We seek the share of Li replaced by Cs at which LiBr (rock salt) has a shear modulus of 5.54 GPa, to within 0.20 GPa. The answer comes from PBEsol calculations run in Quantum ESPRESSO. No settings other than 0, 25, 75 and 100 % can be run.

The search begins at 0 %, which yields 19.02 GPa. The first run used an extreme setting, and its value was too high. Only settings on one side therefore remain. The next run uses 25 %. It gives 8.90 GPa.

Since the last step fell short, the setting is pushed further to 100 %. The result is 5.66 GPa. This lies within the tolerance of the target, and the search ends.